**Which biaxial strain in the (001) plane gives the target volume per atom for Cu2GePbS4 (I-4)**

The question was at which biaxial strain in the (001) plane the volume per atom of Cu2GePbS4 (I-4) reached 21.85 Å³, within 0.03 Å³. I answered it with calculations using PET-MAD-S 1.6 in UPET 0.3.1. I was limited to runs at -2.4, -1.2, 0, +1.2 and +2.4 %, so no intermediate settings were tried.

My first run was at 0 %. It gave 21.73 Å³. The result so far was too low, and stretching a crystal usually gives it more volume. That pointed to +1.2 % as the next setting, which gave 21.85 Å³. Since that was close enough to 21.85 Å³, no further runs were needed.